# Screening of crystals of four elements for a target minimum direct gap

To identify a crystal with a minimum direct gap of 0.77 eV (tolerance 0.10 eV) among 13 crystals of four elements, mBJ calculations were run in VASP 6.6.1 for one candidate at a time. The geometries used here were taken from earlier relaxations with PBE.

The search was guided by the known mean atomic mass of each candidate, given in the table below.

```
candidate   structure  mean atomic mass (u)
Y2C2N4O          C2/c                  30.4
CaSnB2O6          R-3                  27.6
LaLuMgO4         I4mm                  57.5
ZrTiPb2O6          Cm                  64.9
K2Zn3P2I2        Ima2                  65.6
YAgSO           I-4m2                  61.2
Zn2WMoO8          I-4                  44.9
Ca2ScNbO6      P4/mmm                  31.4
La2YAl3O9        Cmmm                  39.4
Ga4SbAs2P       P-42m                  72.7
Mg3Zn4CdS8         Pm                  44.0
GePbB2O6          R-3                  39.7
Mg2HfGeO6          R3                  39.6
```

Among crystals of four elements, earlier results showed that the minimum direct gap was mostly smaller where the mean atomic mass was higher, and candidates were chosen accordingly.

Starting with Y2C2N4O, we obtained 4.55 eV. The next candidate, Ga4SbAs2P, was chosen for its higher mean atomic mass of 72.7 u, because the previous value was too high. It gave 0.83 eV. This crystal was therefore the one sought, and the search ended.